Adjusting biaxial strain in the (0001) plane to reach a target density for GaBP2 (P3m1)

Search over biaxial strain in the (0001) plane for GaBP2 (P3m1): the density should come to 3.589 g/cm³ within 0.010 g/cm³. Calculations: PET-OMat-S, UPET. Runs are limited to -1.6, -0.8, 0, +0.8 and +1.6 %.

Starting at 0 %, the result is 3.692 g/cm³. So far the result is too high. Because stretching a crystal usually lowers its density, the search moves to +1.6 %. The result there is 3.595 g/cm³. This meets the target within the tolerance, and no further runs are needed.